## Lattice parameter a of TaNb2N3 (Immm) as a function of pressure

At which pressure does the lattice parameter a of TaNb2N3 (Immm) reach 3.0960 Å, within 0.0007 Å? Calculations with r2SCAN in VASP are used to find out. For this, the options are 0, 1.5, 3 and 6 GPa, with nothing outside that list.

We start at 0 GPa, which gives 3.1106 Å. The current value is too high. It is known that pressure usually shortens the lattice parameters, so 3 GPa is the sensible next setting. It gives 3.1032 Å.

By a linear estimate from the last two points, the target sits at about 5.9 GPa. The run at 6 GPa, the closest available, gives 3.0956 Å. That falls within tolerance, which finishes the search in three runs.